Goal of this search: a maximum zone-centre phonon frequency without LO shift of 326.58 cm⁻¹ for TiSe2 (CdI2 type), with a tolerance of 0.80 cm⁻¹. The setting varied is biaxial strain in the (0001) plane. Calculations use PBE+D3(BJ) in VASP. The choice of settings is fixed. Calculations can be done at -3.6, -2.4, -1.2 and 0 %, and at no other values.

The first run, at -1.2 %, gives 320.32 cm⁻¹. Too low, then. With one run, the direction is not yet clear. We try -3.6 % next and get 328.92 cm⁻¹. The linear estimate from the last two runs is -2.9 %. Nearest to that is -2.4 %, which gives 326.23 cm⁻¹. It meets the tolerance. In total the search took three runs.